### Which of the crystals of space group P3m1 that contain sulfur comes closest to the wanted elastic constant C33

The question here is which of 15 crystals of space group P3m1 that contain sulfur has an elastic constant C33 of 140.40 GPa, within 3.00 GPa, where the elastic constant C33 is calculated with PET-OMAD-S in UPET 0.3.1 one candidate at a time.

Earlier calculations already give the mean nearest-neighbour distance of each candidate, as listed in the table below.

| candidate | mean nearest-neighbour distance (Å) |
|---|---|
| AlAgS2 | 2.3979 |
| Cd2HgSeS2 | 2.5457 |
| ZnHgS2 | 2.3743 |
| MgCd3Te2S2 | 2.5942 |
| MgPb2SeS2 | 2.8044 |
| MgZnSeS | 2.4184 |
| MgBeCdS3 | 2.2845 |
| Cd2SeS | 2.5526 |
| MgCd3Se2S2 | 2.5418 |
| Zn2HgS3 | 2.3489 |
| GeSn2Se2S | 2.7851 |
| Hg2TeS | 2.6122 |
| Zn3HgTe2S2 | 2.4553 |
| Cu4SeS3 | 2.2254 |
| Cd8Te3SeS4 | 2.5829 |

The choice is guided by a pattern seen in earlier results for crystals of space group P3m1 that contain sulfur: a larger mean nearest-neighbour distance mostly comes with a lower elastic constant C33.

The search begins with MgZnSeS, at 108.44 GPa. Below target. A candidate with a smaller mean nearest-neighbour distance is taken: MgBeCdS3, mean nearest-neighbour distance = 2.2845 Å, giving 142.32 GPa. That matches the target of 140.40 GPa closely enough, and this crystal is the one the search was after.